For BaS (rock salt), the aim is to locate the biaxial strain in the (001) plane at which the in-plane stress equals −1.25 GPa within 0.10 GPa. The runs below were done with r2SCAN in GPAW. Calculations for this entry are available only at -1, -0.5, +0.5 and +1 %.

Starting at +1 %, the calculation gives 1.04 GPa. The value so far is too high, and since more stretching needs more tensile stress, the next setting to try is +0.5 %, which gives 0.54 GPa. A straight line through the last two runs reaches the target at about −1.29 %. The nearest available setting is −1 %, which gives −1.19 GPa. This meets the target of −1.25 GPa within the tolerance, and the search is complete.